Calculations with LAK in VASP 6.6.1 are used to find the strain along [001] under uniaxial stress that brings the minimum direct gap of AlGaIn2Sb2As2 (Cm) to 0.586 eV, within 0.010 eV. The crystal structures were relaxed with r2SCAN beforehand. Calculations are available only at the following settings: -1.6, -0.8, 0, +0.8 and +1.6 %.

At -1.6 %, the first run yields 0.691 eV.

A value that is too high at an extreme setting leaves one direction open. The search moves to -0.8 %, which gives 0.639 eV.

Drawing a straight line through the last two results puts the target near +0.02 %. At 0 %, the nearest setting, the value is 0.585 eV.

The value falls inside the tolerance around the target, 0.586 eV, and the search ends.